Among 11 films with (100) faces, I looked for one with an ionisation energy of 6.282 eV, within 0.200 eV, calculating one at a time with PBE in VASP.

For each candidate, the band gap is known from previous calculations:

\begin{tabular}{lrrr}
\hline
candidate & crystal structure & film & band gap (eV) \\
\hline
ZnAg2SiSe4(100) & I-4 & 9.0 Å & 1.31 \\
K2CdSiSe4(100) & I-4 & 7.5 Å & 1.58 \\
LiAgF2(100) & Pmn2\_1 & 6.3 Å & 1.80 \\
ScAlInN3(100) & – & 10 Å, Sc at the surface & 1.40 \\
Cs2S3(100) & Cmc2\_1 & 11.7 Å & 1.47 \\
In3Sb2As(100) & I-4m2 & 6.9 Å & 0.31 \\
CdSn2O3(100) & C2/m & 4.6 Å & 0.98 \\
Zn2CdO3(100) & C2 & 5.1 Å & 1.02 \\
CaPbO2(100) & Pmma & 7.4 Å & 1.46 \\
ZrGeO4(100) & I-4m2 & 3.9 Å & 3.16 \\
Cd3Br4F2(100) & I4/mmm & 8.1 Å & 2.33 \\
\hline
\end{tabular}

Among films with (100) faces, a larger band gap has mostly gone with a higher ionisation energy in earlier results. That steered which candidate I picked next.

The first candidate was ScAlInN3(100), and its ionisation energy came out as 3.459 eV.

With the result too low, ZrGeO4(100) came next because of its larger band gap (3.16 eV). It gave 7.701 eV.

A linear estimate from the last two results gives a band gap of about 2.57 eV. The nearest candidate still left was Cd3Br4F2(100) (2.33 eV), which gave 7.230 eV.

Too high, so I picked LiAgF2(100), whose band gap of 1.80 eV is smaller. Its result was 6.318 eV.

That matches the target of 6.282 eV, so the search among the crystals ended here after four runs.